## Setting the band gap of CdS (wurtzite) by adjustment of pressure

At which pressure does the band gap of CdS (wurtzite) come to 2.13 eV, within 0.01 eV? Calculations with HSE06@PBE, performed in GPAW, are used to answer this. All crystal structures had been relaxed with PBE before the present calculations were made. Only the following settings can be evaluated: 0, 1, 2, 3 and 4 GPa.

The search begins at 0 GPa, which gives 1.99 eV. With the first run at the limit of the range giving too low a value, the remaining settings all lie on one side of it. Of these, 1 GPa is taken next. The result is 2.04 eV. The linear estimate based on the last two runs is approximately 2.8 GPa. The closest setting that can be used is 3 GPa, and it yields 2.13 eV. The search ends at 3 GPa, where the value is 2.13 eV, within the tolerance of the target.